Which biaxial strain in the (0001) plane brings the mean nearest-neighbour distance of MoSi2C3 (P3m1) to 1.9274 Å, within 0.0007 Å? The answer is sought with PBEsol in GPAW. Calculations are available only at the following settings: 0, +0.5, +1 and +1.5 %.

A first calculation at 0 % yields 1.9122 Å.
So far the result is too low. It is known that stretching a crystal usually moves its atoms apart. The search therefore continues with +0.5 % and obtains 1.9174 Å.
A straight line through the last two runs reaches the target at about +1.46 %. The nearest available setting is +1.5 %, which gives 1.9271 Å.
With 1.9271 Å at +1.5 %, the target of 1.9274 Å is met. The search took three runs.